The aim was to find the biaxial strain in the (100) plane at which the volume per atom of Ge (P4_32_12) reached 21.280 Å³ within 0.080 Å³. This was determined from HSE06 calculations in VASP. The grid of settings comprised -1.5, 0, +1.5 and +3 % only.

The initial setting was 0 %, giving 20.683 Å³.

The run so far had given a value that was too low. The next setting, +1.5 %, was taken on the side indicated because stretching a crystal usually gives it more volume. It yielded 21.237 Å³.

The result met the target of 21.280 Å³ within the tolerance, so no further runs were made.